# Biaxial strain in the (010) plane and the mean nearest-neighbour distance of Ba2YCu3O7 (Pmmm)

The task is to find the biaxial strain in the (010) plane at which the mean nearest-neighbour distance of Ba2YCu3O7 (Pmmm) reaches 2.041 Å, within 0.001 Å. PBEsol calculations in VASP provide the answer. We can run calculations only at -4.5, -3, -1.5 and 0 %.

The search begins at −3 %, which gives 2.054 Å. The current result is too high, and stretching a crystal usually moves its atoms apart. The search therefore tries −4.5 % next and obtains 2.041 Å. That meets the target of 2.041 Å within the tolerance, and the search stops.